Searching mercury-doped crystals for a target maximum gap near the Fermi level

We seek, among 12 mercury-doped crystals, a crystal whose maximum gap near the Fermi level equals 0.841 eV to within 0.100 eV. Each candidate is computed in turn with PBEsol in Quantum ESPRESSO.

As a starting point, the table below gives the change in volume per atom of each candidate from earlier calculations.

```json
[
  {"candidate": "Al2GaSb3", "crystal structure": "P3m1", "defect": "Hg-doped, cell of 36 atoms", "change in volume (%)": 0.7},
  {"candidate": "AlGaIn2P4", "crystal structure": "P-4m2", "defect": "Hg-doped, cell of 32 atoms", "change in volume (%)": 1.1},
  {"candidate": "Zn2Cd2SeS3", "crystal structure": "P3m1", "defect": "Hg-doped, cell of 32 atoms", "change in volume (%)": 1.7},
  {"candidate": "CsCdF3", "crystal structure": "cubic perovskite", "defect": "Hg-doped, cell of 35 atoms", "change in volume (%)": 1.0},
  {"candidate": "NaLaO2", "crystal structure": "R-3m", "defect": "Hg-doped, cell of 28 atoms", "change in volume (%)": 1.3},
  {"candidate": "InFe3O6", "crystal structure": "R3", "defect": "Hg-doped, cell of 40 atoms", "change in volume (%)": 0.1},
  {"candidate": "BPS4", "crystal structure": "I-4", "defect": "Hg-doped, cell of 30 atoms", "change in volume (%)": 5.5},
  {"candidate": "Li2ZrTeO6", "crystal structure": "R3", "defect": "Hg-doped, cell of 40 atoms", "change in volume (%)": 4.2},
  {"candidate": "ScAl2InS6", "crystal structure": "R3", "defect": "Hg-doped, cell of 40 atoms", "change in volume (%)": 1.8},
  {"candidate": "LiNbO3", "crystal structure": "R3c", "defect": "Hg-doped, cell of 40 atoms", "change in volume (%)": 3.3},
  {"candidate": "ScGa2InO6", "crystal structure": "R3", "defect": "Hg-doped, cell of 40 atoms", "change in volume (%)": 0.8},
  {"candidate": "CsAlO2", "crystal structure": "I4_1/amd", "defect": "Hg-doped, −1% biaxial strain in the (001) plane, cell of 32 atoms", "change in volume (%)": 3.3}
]
```

Within mercury-doped crystals, previous results link a larger change in volume per atom mostly to a larger maximum gap near the Fermi level. The next candidate is chosen with this in mind.

The calculation for Hg-doped CsCdF3 comes first and returns 2.479 eV. Next is Hg-doped InFe3O6, whose change in volume per atom of 0.1 % is smaller. Its result is 0.217 eV. Next comes Hg-doped Al2GaSb3, whose change in volume per atom of 0.7 % is closest to the linear estimate of 0.3 %. Its result is 0.233 eV. A larger change in volume per atom is needed, and Hg-doped ScGa2InO6 (0.8 %) is calculated next, returning 2.159 eV. Combining the completed calculations with the search criterion places the change in volume per atom of the sought crystal between 0.7 % and 0.8 %. None of the untested candidates lies within this window. Among the crystals computed so far, Hg-doped Al2GaSb3 came closest, with 0.233 eV.